The question here is at which thickness of a film with (001) faces the work function of Na (Pm-3n) comes to 1.63 eV, to within 0.01 eV. Calculations with PBE in SIESTA are used to find it. Only the following settings can be computed: 4.1, 7.5, 10.8 and 14.1 Å.

Our starting point is 10.8 Å. There the result is 1.81 eV.

Since the result is too high and one run does not show which way to move, a second run follows at 4.1 Å. It yields 1.64 eV.

This is within the tolerance, so the search ends here.